The aim is to find, among 9 crystals that contain gold, a crystal whose density of states near the Fermi level is 0.39 states/eV per atom within 0.04 states/eV per atom. We calculate one candidate after another, using PBE in ABINIT. We took the crystal structures as relaxed beforehand with PBEsol. The table below lists the known mean atomic mass of each candidate.

```
candidate            mean atomic mass (u)
Ta3Au (Pm-3n)                         185
AuPt7 (Fm-3m)                         195
CaHfAu2Sn4 (P4/mmm)                   136
AuSbSe2 (R3m)                         119
Au3Se2 (P4mm)                         150
Li2AuP (P6_3/mmc)                      60
AuSbTe2 (R3m)                         143
AuPd (R-3m)                           152
Ga2FeAu (P4/mmm)                       98
```

Earlier results for crystals that contain gold show that those with a higher mean atomic mass mostly have a higher density of states near the Fermi level, and we use this to guide the choice. We start with Au3Se2, which gives 0.51 states/eV per atom. The value is too high. CaHfAu2Sn4 has a lower mean atomic mass, namely 136 u, so it comes next, giving 0.48 states/eV per atom. From the last two results, a straight line reaches the target at a mean atomic mass of about 94 u. We take Ga2FeAu (98 u), the nearest remaining candidate, and get 0.47 states/eV per atom. Too high, so we move to a lower mean atomic mass and try Li2AuP (60 u). Its result is 0.08 states/eV per atom. After four runs, the search stops without finding the crystal. The rule behind the search places its mean atomic mass between 60 u and 98 u, and no candidate left untried has a value there. The nearest we came was Ga2FeAu, with 0.47 states/eV per atom.